# Search among crystals of two elements for a crystal with a given effective electron mass

Which of 11 crystals of two elements has an effective electron mass of 0.401 mₑ within 0.020 mₑ? The effective electron mass is calculated with revPBE in GPAW, one candidate at a time.

Earlier calculations give the following values of band gap for the candidates.

| candidate | structure | band gap (eV) |
|---|---|---|
| BaF2 | fluorite | 6.749 |
| MgF2 | fluorite | 6.215 |
| CdF2 | fluorite | 2.935 |
| AlP | zinc blende | 1.720 |
| HfC | zinc blende | 0.349 |
| SiC | P6_3mc | 2.224 |
| SnC | zinc blende | 0.548 |
| SrF2 | fluorite | 6.842 |
| CaF2 | fluorite | 7.182 |
| SiC | zinc blende | 1.386 |
| GaP | zinc blende | 1.411 |

Since earlier results for crystals of two elements show that a larger band gap mostly goes with a larger effective electron mass, the choice follows this trend.

We start with SiC (zinc blende), whose effective electron mass comes out as 0.295 mₑ.

Being too low, the result calls for a larger band gap. CdF2, with 2.935 eV, gives 0.388 mₑ.

This result is within tolerance of the target, so this is the crystal sought.